This search looked for a crystal among 12 crystals that contain sulfur with a volume per atom of 19.616 Å³, within 0.500 Å³. The volume per atom was computed one candidate at a time, with optB88-vdW in SIESTA.

For all candidates, the mean atomic mass was already available, as shown in the table.

```
candidate,structure,mean atomic mass (u)
Zn4Se3S,Pmm2,66
TiSeS,P2/m,53
Li3PS4,I-42m,23
Te5S3,Pm-3m,92
Li8S3O,Pm-3m,14
ZrS,P4/nmm,62
Bi4SeS,P-3m1,158
Ba2TeS,P4/mmm,109
GeSnS2,Cmc2_1,64
CdHgSeS,R3m,106
Mn2TeS,P-6m2,67
SiS2,Cc,31
```

For crystals that contain sulfur, earlier results had shown that a higher mean atomic mass mostly went with a larger volume per atom. The next candidate was chosen with this in mind.

First, Te5S3 was calculated, giving a volume per atom of 27.561 Å³. This was too high, so a crystal with a lower mean atomic mass was chosen next: TiSeS, whose mean atomic mass was 53 u. It gave 20.778 Å³. The last two results, joined by a straight line, pointed to a mean atomic mass of about 46 u. The next candidate was therefore SiS2, with 31 u, and it gave 23.087 Å³. The result for SiS2 did not follow the rule of thumb and moved away from the target. Other factors besides the mean atomic mass must have played a part, and the search went on. Since the result was above the target, I moved to a lower mean atomic mass and took Li8S3O (14 u). This gave 13.887 Å³. A straight line through the last two results put the target at a mean atomic mass of about 25 u. Of the remaining candidates, Li3PS4 came closest, with 23 u, and it gave 19.730 Å³. This matched the target of 19.616 Å³, and the search was stopped.